The density of V (bcc) is to reach 6.8 g/cm³ within 0.1 g/cm³. The share of V replaced by Cr needed is found by calculations with vdW-DF3-opt2 in Quantum ESPRESSO 7.5. Of all settings, only 0, 25, 50, 75 and 100 % can be used for runs.

First run at 75 % gives 7.4 g/cm³. Too high, direction unknown from one run. Second run at 25 % gives 6.8 g/cm³. That matches 6.8 g/cm³ within tolerance, and the search stops here, after two runs.